This section determines the pressure at which TaVSi2 (Pmmm) has a lattice parameter a of 3.262 Å, within 0.005 Å, using LDA in VASP 6.6.1. Calculations can only be run at 0, 5, 10 and 20 GPa.

The first run, at 0 GPa, gives 3.353 Å. It is known that pressure usually shortens the lattice parameters. As the current value is too high, the next setting is 5 GPa, and it gives 3.326 Å. The last two runs, joined by a straight line, point to about 16.9 GPa. Taking the nearest setting, 20 GPa, gives 3.261 Å. The target of 3.262 Å is met within the tolerance, and no further runs are needed.